The aim is the biaxial strain in the (010) plane that brings the volume per atom of Li2HfMoO6 (C2) to 11.914 Å³ within 0.020 Å³. The calculations use PET-OMAD-S in UPET. Calculations are available only at -2.4, -1.6, -0.8 and 0 %.

At 0 %, the first calculation yields 12.050 Å³.

It is known that stretching a crystal usually gives it more volume. As the result was too high, the search moved to −0.8 % and obtained 11.902 Å³.

The result meets the target of 11.914 Å³ within the tolerance, ending the search after two runs.

Interpolation between the runs places the exact value of 11.914 Å³ at about −0.735 %.